At what pressure does the lattice parameter a of Fe2Si (P6_3/mmc) reach 3.982 Å, within 0.002 Å? Calculations with MACE-MPA-0 in MACE 0.3.16 were used to find out. Bear in mind that we can only look at 0, 1.5, 3 and 6 GPa, since those are the settings for which runs can be done here.

The first run, at 0 GPa, gives 3.990 Å. The value so far is too high. Since pressure usually shortens the lattice parameters, the next setting to try is 3 GPa, which gives 3.973 Å.

From the last two runs, a linear estimate places the target at about 1.4 GPa. At 1.5 GPa, the closest available setting, the result is 3.981 Å. This is within the tolerance of the target, so the search stops here after three runs.